We look for the share of S replaced by Se that gives Li2SO4 (P2_1/c) a formation energy of −1.806 eV/atom, to within 0.020 eV/atom. Each run is an r2SCAN calculation in the unnamed code. The choice of settings is fixed. Calculations can be done at 0, 25, 50, 75 and 100 %, and at no other values.

At 25 %, the first run gives −1.926 eV/atom.

The result is too low. One run says nothing about direction. So 75 % is tried. The result is −1.682 eV/atom.

Draw a straight line through the last two results. It hits the target at about 50 %. We run the nearest setting, 50 %, and get −1.803 eV/atom.

That is close enough to −1.806 eV/atom. The search stops after three runs.